**Reaching a target lattice parameter b in WB (Cmcm) by varying the pressure**

We want the pressure at which WB (Cmcm) has a lattice parameter b of 8.3720 Å. A deviation of up to 0.0100 Å is acceptable. The calculations use PET-MAD-S 1.6 in UPET. Only the settings 0, 5, 10 and 20 GPa are open to us.

We begin at 0 GPa. The result is 8.4739 Å. At this point the value is too high. A known fact helps here: pressure usually shortens the lattice parameters. It points the search toward 10 GPa. The value for 10 GPa is 8.3678 Å. The target is reached at 10 GPa, with 8.3678 Å. This took two runs.